Search over biaxial strain in the (001) plane for a given in-plane stress of TiNbV2Si8 (Pmm2)

This part of the data set records a search for the biaxial strain in the (001) plane that brings the in-plane stress of TiNbV2Si8 (Pmm2) to 5.6 GPa, to within 0.6 GPa, using calculations with PET-OMat-S in UPET 0.3.1. Runs can be carried out at -2, -1, +1 and +2 % and at no other settings.

Starting at −1 %, the value obtained is −3.4 GPa. The result up to here was too low. Given that more stretching needs more tensile stress, the appropriate next setting was +2 %, and it gave 5.9 GPa. This meets the target of 5.6 GPa within the tolerance, and the search stopped after two runs in total. An interpolation between the runs places the setting for exactly 5.6 GPa at about +1.90 %.